Among 10 crystals that contain niobium, I looked for one with a density of states near the Fermi level of 0.363 states/eV per atom (within 0.040 states/eV per atom), calculating candidates one by one with PBE in GPAW.

For each candidate, the mean nearest-neighbour distance from earlier calculations is as follows.

| candidate | structure | mean nearest-neighbour distance (Å) |
|---|---|---|
| TiNbCoRu | P4mm | 2.640 |
| Nb2MoSi6 | Immm | 2.656 |
| NbAlAgRu | F-43m | 2.750 |
| HfNbCN | R3m | 2.246 |
| Nb2Cu | P4/mmm | 2.607 |
| NbWCN | P3m1 | 2.200 |
| Ti2Nb2Co5Ni | P4/mmm | 2.559 |
| NbCrCN | P3m1 | 2.103 |
| Nb2CO | P-6m2 | 2.247 |
| TiTaNb2C4 | P2/m | 2.213 |

For crystals that contain niobium, previous results indicate that the mean nearest-neighbour distance and the density of states near the Fermi level tend to rise together: where the mean nearest-neighbour distance is larger, the density of states near the Fermi level is mostly higher as well. This informs the order of candidates. The first candidate is NbAlAgRu, with a calculated density of states near the Fermi level of 1.026 states/eV per atom. That is too high, so the next candidate should have a smaller mean nearest-neighbour distance: HfNbCN, at 2.246 Å. It gave 0.340 states/eV per atom. That matches the target of 0.363 states/eV per atom, so this crystal is the one looked for.